We searched for the pressure that gave Ba2ZrRuO6 (P4/mmm) a volume per atom of 13.479 Å³, within 0.020 Å³. The calculations used r2SCAN in VASP. The answer had to come from runs at 0, 1.5, 3, 4.5 and 6 GPa. Those were the only settings allowed.

A first run at 0 GPa came out at 13.934 Å³. We had a value that was too high. The physics was clear: pressure lowers the volume per atom. So 1.5 GPa came next. Its result was 13.814 Å³.

A linear estimate put the target at about 5.7 GPa. The next run used 6 GPa, the nearest setting. Result: 13.485 Å³. That fell within the tolerance. No further run was needed.